## Finding a crystal with a given formation energy among crystals of four elements

Which of 13 crystals of four elements has a formation energy of -3.413 eV/atom, to within 0.100 eV/atom? Calculations with r2SCAN in VASP, one candidate at a time, answer this. The following table lists the candidates together with their mean atomic mass, known beforehand.

| candidate | structure | mean atomic mass (u) |
|---|---|---|
| GaTlTeS | Fmmm | 108.44 |
| ZnSn2Pb3S6 | P4mm | 93.06 |
| NbGaCS | R3m | 51.68 |
| BeCd4Te3Se2 | Cm | 99.94 |
| YInAsN | P3m1 | 73.16 |
| Ga5BAs2N4 | P3m1 | 47.11 |
| InCuPdBi | P3m1 | 123.44 |
| GeAs2Te2S2 | Cm | 77.40 |
| Ba4Ti5PbO15 | P4/mmm | 49.43 |
| YAl2InAs4 | P4/mmm | 69.67 |
| Sr2CaTi3O9 | P4/mmm | 33.53 |
| AlGa3Bi3P | Pmm2 | 111.76 |
| AlGaIn2As4 | Cm | 78.25 |

Previous results for crystals of four elements point to a trend: a higher mean atomic mass mostly comes with a higher formation energy. The search follows this trend. We start with AlGaIn2As4, which gives -0.456 eV/atom. Too high, then, so we look for a lower mean atomic mass and pick Sr2CaTi3O9 (33.53 u). The result is -3.473 eV/atom. This crystal is the one sought, which ends the search after two runs.